## Searching films that contain antimony for a target band gap

The search covers 12 films that contain antimony. The goal is a band gap of 0.79 eV, within 0.05 eV. Each candidate is calculated in turn with PBEsol in the unnamed plane-wave code. Earlier calculations give the mean nearest-neighbour distance for each candidate. They are listed below.

| candidate | crystal structure | film | mean nearest-neighbour distance (Å) |
|---|---|---|---|
| SnSb(100) | – | 15 Å, Sn at the surface | 3.03 |
| Ga2SbAs(11-20) | R3m | 8.3 Å | 2.49 |
| Ga4Sb2AsP(11-20) | – | 8 Å, P at the surface | 2.45 |
| AlGa2InSb4(11-20) | R3m | 4.4 Å | 2.63 |
| AlInSbN(11-20) | P3m1 | 3.9 Å | 2.07 |
| SnSb2Te2S2(10-11) | R-3m | 3.5 Å | 2.66 |
| Mg2SbN3(100) | Cmc2_1 | 5.1 Å | 1.99 |
| In5Sb2As3(110) | – | 11 Å, Sb at the surface | 2.64 |
| In2SbAs(110) | – | 9 Å, Sb at the surface | 2.65 |
| SrCaSbI(110) | P4/mmm | 13.2 Å | 3.16 |
| Zr2Sb(100) | I4/mmm | 6.1 Å | 2.88 |
| Al3Ga2Sb5(100) | C2 | 19.4 Å | 2.66 |

The candidates are films that contain antimony. In earlier results for such crystals, a larger mean nearest-neighbour distance mostly went with a smaller band gap. This rule guides the search.

The search starts with In5Sb2As3(110). The result is 0.40 eV. The result is below the target, so a crystal with a smaller mean nearest-neighbour distance comes next. This is Ga4Sb2AsP(11-20), with 2.45 Å. Its result is 0.78 eV. This crystal is the one sought. No further candidates need checking.